Which of 14 crystals that contain boron has an effective hole mass of 1.612 mₑ, within 0.030 mₑ? The effective hole mass is calculated for one candidate at a time with PBEsol in VASP 6.6.1. The following table gives the band gap of the candidates, taken from earlier calculations.

```
candidate          band gap (eV)
Al3Ga2BN6 (P31m)             3.4
B4SbAs2P (R3m)               0.3
GaB4As5 (Cm)                 0.4
Al4GaB3P8 (Cm)               0.6
Ga7BN8 (Pm)                  2.2
LaScB2S6 (R-3)               1.9
Al2B3As5 (Cm)                0.4
AlGaB2As4 (P-42m)            0.6
GaB2PN2 (I-4m2)              0.8
Na2AlBSe4 (I-4)              2.5
Al7BN8 (P3m1)                4.0
AlB3N4 (Cm)                  4.4
Ga5BP6 (Cm)                  1.1
MgBe2B2O6 (Pnnm)             6.0
```

To decide which candidate to try, we use what is known about crystals that contain boron. Earlier results show that those with a larger band gap mostly have a larger effective hole mass. We start with B4SbAs2P, which gives 0.270 mₑ. This is too low, so the next candidate should have a larger band gap. We take AlB3N4, whose band gap is 4.4 eV. It gives 0.944 mₑ. Too low. Following the rule of thumb, we pick MgBe2B2O6, with a larger band gap of 6.0 eV. The result is 1.605 mₑ. This crystal meets the target of 1.612 mₑ within the tolerance. The search ends here, after three runs.